# Finding the biaxial strain in the (001) plane that gives CoCu6Ag (P4/mmm) a target mean nearest-neighbour distance

For CoCu6Ag (P4/mmm), the biaxial strain in the (001) plane is sought at which the mean nearest-neighbour distance comes to 2.542 Å (within 0.005 Å). Calculations with EAM in LAMMPS were used for this. Only a fixed set of settings can be used for the runs, namely -3, -2, -1 and 0 %.

At 0 %, a value of 2.558 Å is obtained.
The value so far is too high. Since stretching a crystal usually moves its atoms apart, the next run uses −1 %, which gives 2.555 Å.
The change was in the right direction but too small, so the next run was made further on, at −3 %. This gives 2.529 Å.
A straight line through the last two runs reaches the target at about −2.0 %. The nearest available setting is −2 %, which gives 2.553 Å.
Neither −3 % nor −2 % gives a result within tolerance, although the target of 2.542 Å lies between them and no setting exists in between. The nearer of the two is −2 %, at 2.553 Å. Interpolating linearly, the target would be reached at about −2.5 %.